Among 8 crystals with the zinc-blende structure, find one with a bulk modulus of 69 GPa (tolerance 4 GPa). Calculations: PBE+D3(BJ) in CP2K, one candidate per run.

The volume per atom of every candidate is already known from previous calculations:

```
candidate  volume per atom (Å³)
AlN                       10.39
InAs                      28.80
InBi                      38.98
AlSb                      29.21
InSb                      35.51
InN                       15.97
ZnO                       12.15
AgS                       22.33
```

Among crystals with the zinc-blende structure, those with a larger volume per atom have mostly had a lower bulk modulus in earlier results. That guides which candidate to try. First candidate InAs, result 54 GPa. Fell short. Next, AgS, whose volume per atom is smaller at 22.33 Å³, gives 67 GPa. It matches 69 GPa, which ends the search after two runs.